Which of 13 crystals of space group P-3m1 has an elastic constant C11 of 507 GPa, within 20 GPa? We calculate the elastic constant C11 candidate by candidate with PET-OMat-S in UPET 0.3.1.

Earlier calculations give the mean nearest-neighbour distance for every candidate, as the following table shows.

| candidate | mean nearest-neighbour distance (Å) |
|---|---|
| NiCu3Pt2 | 2.58 |
| LaAl2As2 | 2.68 |
| NiPd5Te6 | 2.77 |
| Co3Ni2Ir | 2.50 |
| Hf4BS2N | 2.40 |
| MnWSb2 | 2.77 |
| KAgCl2 | 2.92 |
| Mg3Sb2 | 2.90 |
| Nb2N3 | 1.86 |
| Ga2O3 | 1.97 |
| CdPb2Te3 | 3.18 |
| Zr2NbCN2 | 2.28 |
| Ti2TaC2N | 2.17 |

Among crystals of space group P-3m1, a larger mean nearest-neighbour distance has mostly gone together with a lower elastic constant C11 in earlier results, and the search makes use of this.

We begin with Hf4BS2N and find 271 GPa.

Too low. Next comes Nb2N3, with a smaller mean nearest-neighbour distance of 1.86 Å. We obtain 505 GPa.

The result lies within the tolerance. We take this crystal as the answer and end the search.